**Finding the biaxial strain in its plane that gives Bi2SbAsTe3Se3 (single layer) a target band gap**

This search asks which biaxial strain in its plane gives Bi2SbAsTe3Se3 (single layer) a band gap of 0.807 eV, within 0.010 eV. The calculations are done with PBEsol in SIESTA. Runs can be done at -2, -1, 0, +1 and +2 %, but not at any setting in between or beyond.

The search begins at +1 %, with a result of 0.659 eV. The value is below the target, but one run alone cannot tell us which way to move. A second run at 0 % gives 0.726 eV.

A straight line through the last two runs reaches the target at about -1.2 %. The nearest available setting is -1 %, which gives 0.805 eV. This result is close enough, so no further runs are needed.